Pressure and the volume per atom of Cu2O (Pn-3m)

We seek the pressure at which Cu2O (Pn-3m) has a volume per atom of 11.91 Å³, within 0.05 Å³. The answer comes from PET-OMAD-S calculations in UPET 0.3.1. The calculations can be done at 0, 3, 6 and 9 GPa only.

We start at 0 GPa. The result is 12.57 Å³. A value that is too high calls for a change of setting. Since pressure lowers the volume per atom, the change went toward 3 GPa. This gave 12.29 Å³. The last two runs define a straight line. It meets the target near 7.1 GPa. The nearest setting we can use is 6 GPa, which gives 12.05 Å³. A straight line through the last two runs reaches the target at about 7.8 GPa. The nearest available setting is 9 GPa. It gives 11.82 Å³. The search ends without a match. The settings 6 GPa and 9 GPa are neighbours, and the target of 11.91 Å³ lies between their results. Neither result is within the tolerance. The closest is 9 GPa, with 11.82 Å³. A straight line between the two results reaches the target at about 7.8 GPa.